## Finding a crystal of a chosen Grüneisen parameter among crystals that contain zinc

A search is made among 14 crystals that contain zinc for a Grüneisen parameter of 1.089, within 0.040. One candidate at a time is calculated, with PBEsol in VASP. The candidates and their shear modulus, taken from earlier calculations:

| candidate | structure | shear modulus (GPa) |
|---|---|---|
| Sr2ZnN2 | I4/mmm | 37.46 |
| BaZn2Si2 | I4/mmm | 52.21 |
| MgZn3Se4 | P-43m | 23.85 |
| ZnBe3Te4 | P-43m | 34.99 |
| Mg3ZnTe4 | P-43m | 13.64 |
| KZnAs | P6_3/mmc | 24.96 |
| Zn2BeS3 | P3m1 | 40.15 |
| ZnCd3Se4 | Cm | 16.96 |
| Y2ZnCu | Heusler | 34.35 |
| MgZn2TeS2 | P3m1 | 24.06 |
| Zn3CdTe4 | P-43m | 20.64 |
| MgZn3Te4 | P-43m | 19.17 |
| HfZn3 | Cu3Au type | 49.06 |
| Sr3CaZn2N4 | Amm2 | 38.72 |

Among crystals that contain zinc, a higher shear modulus has mostly gone with a larger Grüneisen parameter in earlier results. The choice is guided by this. First candidate: Sr3CaZn2N4. Result: 1.419. The value lies above the target. A lower shear modulus is therefore sought, and KZnAs, at 24.96 GPa, gives 1.234. A linear estimate from the last two results places the target near a shear modulus of 14.18 GPa. The closest remaining candidate, Mg3ZnTe4 at 13.64 GPa, gives 0.482. The last two results, joined by a straight line, point to a shear modulus of about 22.78 GPa. Nearest among those left is MgZn3Se4 (23.85 GPa), which gives 0.688. Below target, so the next candidate has a higher shear modulus: MgZn2TeS2 at 24.06 GPa, giving 0.714. The search is closed with no result. The results and the guiding rule place the shear modulus of the wanted crystal between 24.06 GPa and 24.96 GPa. None of the candidates not yet tried has a shear modulus in that range. The closest was KZnAs, with 1.234.